### Which of the crystals that contain nitrogen has the wanted band gap

Target: a band gap of 3.574 eV, give or take 0.100 eV. Candidates: 12 crystals that contain nitrogen. Method: PBE in ABINIT, one crystal per run. Before these calculations, the structures had been relaxed with PBEsol. The mean atomic mass of every candidate is already known:

```json
[
  {"candidate": "Sc2InN3", "structure": "P-3m1", "mean atomic mass (u)": 41.1},
  {"candidate": "GaAl3N4", "structure": "Pm", "mean atomic mass (u)": 25.8},
  {"candidate": "HfNbN2", "structure": "P-6m2", "mean atomic mass (u)": 74.9},
  {"candidate": "BN", "structure": "zinc blende", "mean atomic mass (u)": 12.4},
  {"candidate": "YSc2InN4", "structure": "I-4m2", "mean atomic mass (u)": 43.7},
  {"candidate": "Zr6HfRuN8", "structure": "P2/m", "mean atomic mass (u)": 58.7},
  {"candidate": "ScAl2InN4", "structure": "R3m", "mean atomic mass (u)": 33.7},
  {"candidate": "Al6PN5", "structure": "P3m1", "mean atomic mass (u)": 21.9},
  {"candidate": "SiGeN2O", "structure": "Cm", "mean atomic mass (u)": 28.9},
  {"candidate": "Sc3AlN4", "structure": "Pmmm", "mean atomic mass (u)": 27.2},
  {"candidate": "B4P3N", "structure": "Cm", "mean atomic mass (u)": 18.8},
  {"candidate": "NbN", "structure": "rock salt", "mean atomic mass (u)": 53.5}
]
```

In earlier results for crystals that contain nitrogen, mean atomic mass and band gap mostly move in opposite directions: a higher mean atomic mass, a smaller band gap. That tells us where to look. Starting with BN, we get a band gap of 4.537 eV. Too high, so we go to a higher mean atomic mass: GaAl3N4 (25.8 u), which gives 3.578 eV. So this is the crystal we were looking for.